At which biaxial strain in the (100) plane does MgSiAs2 (I-42d) attain a minimum direct gap of 1.210 eV (tolerance 0.020 eV)? This is addressed with r2SCAN calculations performed in VASP. Calculations are available only at the following settings: -4.5, -3, -1.5 and 0 %.

Starting at 0 %, the calculation returns 1.520 eV. An extreme setting was tried first. Its result was too high, which leaves only the settings on one side of it. Of these, -1.5 % is run next and gives 1.427 eV.

A straight line through the last two runs reaches the target at about -5.0 %. The nearest available setting, -4.5 %, gives 1.204 eV. The setting -4.5 % yields 1.204 eV, which satisfies the target of 1.210 eV. Three runs were needed.